## Which of the crystals that contain zinc reaches the target formation energy

Using LDA in VASP, we calculate the formation energy of 11 crystals that contain zinc one by one until one reaches -0.6802 eV/atom within 0.0600 eV/atom.

Previous calculations supply the mean nearest-neighbour distance for each candidate, listed here.

| candidate | mean nearest-neighbour distance (Å) |
|---|---|
| Zn2Si2Sb3As (C2) | 2.47 |
| Mg2ZnCdO4 (P4/mmm) | 2.18 |
| MgZnCd4Se6 (Pm) | 2.53 |
| ZnCu (Pmma) | 2.50 |
| MnZn2Ni (P4/mmm) | 2.48 |
| Zn3Cd2Se2S3 (R3m) | 2.40 |
| Mg5ZnS6 (R3) | 2.37 |
| ZnHg3Te2Se2 (Cm) | 2.59 |
| HfZnN2 (P3m1) | 2.00 |
| ZnPtSi2 (P-3m1) | 2.47 |
| Zn2CuO3 (P3m1) | 1.93 |

The search draws on earlier results for crystals that contain zinc, in which the formation energy is mostly higher where the mean nearest-neighbour distance is larger.

We begin with ZnHg3Te2Se2, which gives -0.2289 eV/atom.

Too high. The next candidate, Zn2Si2Sb3As, has a smaller mean nearest-neighbour distance (2.47 Å) and yields 0.0124 eV/atom.

Contrary to the rule of thumb, Zn2Si2Sb3As takes the value further from the target. The mean nearest-neighbour distance alone does not decide the outcome, and we continue. Since the value lies above the target, we choose a smaller mean nearest-neighbour distance and calculate Mg2ZnCdO4 (2.18 Å), which gives -2.1720 eV/atom.

From a linear estimate, the target lies at a mean nearest-neighbour distance of about 2.38 Å. Among the candidates left, Mg5ZnS6 is closest with 2.37 Å, giving -1.4107 eV/atom.

The result falls short of the target. We therefore pick Zn3Cd2Se2S3, whose mean nearest-neighbour distance is larger at 2.40 Å, and obtain -0.6889 eV/atom.

That matches the target of -0.6802 eV/atom, and the search stops after five runs.